# The strain along [110] under uniaxial stress needed for a chosen volume per atom in BaTiO3 (cubic perovskite)

Target: a volume per atom of 12.86 Å³ for BaTiO3 (cubic perovskite), with a tolerance of 0.01 Å³. We vary the strain along [110] under uniaxial stress and calculate each case with rigid-ion Morse in LAMMPS 22 Jul 2025. Only -0.5, 0, +0.5 and +1 % are possible settings for a run here.

Run one, at 0 %: 12.82 Å³.

The value so far is too low. Since stretching a crystal usually gives it more volume, the next setting to try is +1 %, and it gives 12.89 Å³.

Fit a straight line to the last two results and the target lands at roughly +0.57 %. At +0.5 %, the nearest setting, we get 12.86 Å³.

That lands within the tolerance around the target 12.86 Å³, and we stop.